# Determination of the strain along [100] under uniaxial stress at which Ge3SnTe4 (C2/m) reaches a target density

Target: density of Ge3SnTe4 (C2/m) equal to 6.590 g/cm³, tolerance 0.005 g/cm³. Variable: strain along [100] under uniaxial stress. Method: PBEsol. Program: VASP. Runs are available only at the following settings: -3.6, -2.4, -1.2 and 0 %.

Starting at 0 %, the result is 6.498 g/cm³. As stretching a crystal usually lowers its density, a value that is too low indicates on which side to continue. The next run uses -2.4 % and yields 6.560 g/cm³. The last two results, joined by a straight line, put the target near -3.6 %. The run is made at -3.6 %, the closest available setting, and gives 6.590 g/cm³. This meets the target within the tolerance, which concludes the search.

Summary of all runs, in the order carried out:

| strain (%) | density (g/cm³) |
|---|---|
| 0 | 6.498 |
| -2.4 | 6.560 |
| -3.6 | 6.590 |